Goal of this search: a lattice parameter b of 4.0819 Å for Si2Sn (Cm), with a tolerance of 0.0080 Å. The setting varied is share of Si replaced by P. Calculations use r2SCAN in VASP. Each run must use one of the listed settings. These are 0, 4.17, 6.25 and 12.5 %.

At 6.25 %, the first run gives 4.1246 Å. Above target. To learn which way to move, a second run is made at 4.17 %. It gives 4.1090 Å. Draw a straight line through the last two results. It hits the target at about 0.6 %. We run the nearest setting, 0 %, and get 4.0841 Å. The result matches 4.0819 Å within the tolerance. We stop here.